Calculations at the MACE-MPA-0 level in MACE 0.3.16 were used to locate the biaxial strain in the (001) plane at which Si5GeN8 (Pm) attains a strain normal to the plane of 1.169 %, to within 0.200 %. Runs can be carried out only at -3, -1.5, +1.5 and +3 %, with no intermediate settings.

At −3 %, the initial run returns 2.134 %. So far the value is too high. It is known that a crystal that is stretched in a plane usually gets thinner across it, and the search therefore continues with −1.5 %, for which we obtain 1.064 %. With this result inside the tolerance, the search stops, having taken two runs in total.